# A target minimum direct gap among crystals of space group R-3 that contain oxygen

Question: which of 15 crystals of space group R-3 that contain oxygen has a minimum direct gap of 1.0 eV, within 0.1 eV? We calculate the minimum direct gap with PBEsol in CP2K 2026.2, one candidate at a time. The geometries come from an earlier relaxation with PBE, not from the method used for the values. For each candidate we already have the mean atomic mass:

```
candidate  mean atomic mass (u)
Li8TiO6                      13
ZnSnO3                       46
Li8HfO6                      22
Li6TeO6                      20
Li8SnO6                      18
Li8PbO6                      24
La2AlGaO6                    47
GePbB2O6                     40
AlGaO3                       29
TaAg2SbO6                    61
Al3GaO6                      25
La2HfPbO6                    76
Li2NbBiO6                    41
Hf8O13                       78
Li2TaNbO6                    38
```

Among crystals of space group R-3 that contain oxygen, a higher mean atomic mass has mostly gone with a smaller minimum direct gap in earlier results, so the search uses that.

AlGaO3 first. Its minimum direct gap is 3.7 eV. Too high, so we go to a higher mean atomic mass: La2HfPbO6 (76 u), which gives 2.7 eV. Too high. So next a crystal with a higher mean atomic mass: Hf8O13, whose mean atomic mass is 78 u. It gives 1.0 eV. So this is the crystal we were looking for.